The task: among 10 films with (010) faces that contain oxygen, find one with an electron affinity of 3.2 eV, give or take 0.2 eV. Each candidate is calculated separately with PBE, using CP2K 2026.2. Keep in mind that the geometries come from an earlier relaxation with PBEsol. From earlier calculations we already know the band gap of every candidate:

```json
[
  {"candidate": "BaSr4O5(010)", "crystal structure": "Immm", "film": "10.4 Å", "band gap (eV)": 2.46},
  {"candidate": "AlInCu2O4(010)", "crystal structure": "C2/m", "film": "4.6 Å", "band gap (eV)": 0.36},
  {"candidate": "TaAlO4(010)", "crystal structure": "Pbcn", "film": "16.9 Å", "band gap (eV)": 3.28},
  {"candidate": "SrTaNO2(010)", "crystal structure": "Pmc2_1", "film": "5.7 Å", "band gap (eV)": 2.84},
  {"candidate": "HfSiO4(010)", "crystal structure": "Cmmm", "film": "16.3 Å", "band gap (eV)": 1.41},
  {"candidate": "LiYO2(010)", "crystal structure": "P2_1/c", "film": "6.1 Å", "band gap (eV)": 2.90},
  {"candidate": "GeSnO4(010)", "crystal structure": "Cmmm", "film": "6.6 Å", "band gap (eV)": 1.26},
  {"candidate": "KLaC2O6(010)", "crystal structure": "C2/m", "film": "7.6 Å", "band gap (eV)": 3.52},
  {"candidate": "Mg2CdO3(010)", "crystal structure": "Immm", "film": "4.4 Å", "band gap (eV)": 1.80},
  {"candidate": "MgZnCdO3(010)", "crystal structure": "Cm", "film": "5.0 Å", "band gap (eV)": 1.49}
]
```

This trend holds for films with (010) faces that contain oxygen in earlier results: a larger band gap mostly comes with a smaller electron affinity. It helps us decide which candidate to try. The first candidate is TaAlO4(010). Its electron affinity comes out as 3.7 eV. Since the result exceeds the target, the next candidate has a larger band gap. This is KLaC2O6(010) (3.52 eV), which gives 3.1 eV. This crystal meets the target, and we have found it after two runs.